Searching among crystals of space group P4/mmm that contain antimony for a target Fermi velocity

This section seeks, among 8 crystals of space group P4/mmm that contain antimony, one whose Fermi velocity is 11.7 ×10⁵ m/s within 0.3 ×10⁵ m/s. Each candidate is calculated in turn with PBE in GPAW.

For each candidate, the mean nearest-neighbour distance is already known from earlier calculations and is given in the following table.

| candidate | mean nearest-neighbour distance (Å) |
|---|---|
| GaSb | 3.23 |
| MgCuSbBr | 2.68 |
| GeSb | 2.92 |
| AlSb | 3.09 |
| SbBrO2 | 2.14 |
| Al2SbP | 2.72 |
| Pb2SbF | 2.77 |
| InSb | 3.33 |

Within crystals of space group P4/mmm that contain antimony, earlier results show that the Fermi velocity is mostly higher where the mean nearest-neighbour distance is larger. This tendency guides the selection. For AlSb, the first candidate, the Fermi velocity comes out as 12.6 ×10⁵ m/s. To bring the value down, the next candidate is GeSb, whose mean nearest-neighbour distance is smaller at 2.92 Å. The result is 11.8 ×10⁵ m/s. This crystal is therefore the one that was sought.